Sheets that contain titanium: selection by electron affinity

Among 11 sheets that contain titanium, a crystal with an electron affinity of 6.8 eV, to within 0.1 eV, was sought. Candidates were calculated one after another with PBE, using VASP.

The table below gives the mean nearest-neighbour distance of every candidate, as known from previous calculations.

| candidate | mean nearest-neighbour distance (Å) |
|---|---|
| ZrHfTiSnS8 | 2.51 |
| ZrHfTiS6 | 2.48 |
| Hf2TiSe2S4 | 2.52 |
| Hf2TiSeS5 | 2.50 |
| TiSnF8 | 1.89 |
| HfTiGe2Te8 | 2.74 |
| TiO2 | 1.98 |
| ZrTiSnS6 | 2.49 |
| HfTiSi2Te8 | 2.69 |
| TiS3 | 2.25 |
| Hf2TiSe3S3 | 2.52 |

Earlier results for sheets that contain titanium showed that those with a larger mean nearest-neighbour distance mostly had a smaller electron affinity, and this guided the choice of candidates.

Starting with TiS3, the calculation gave 5.1 eV.

Being too low, the result led to the choice of TiSnF8, a crystal with a smaller mean nearest-neighbour distance of 1.89 Å, which yielded 6.8 eV.

With this result the search was complete, as the crystal met the target.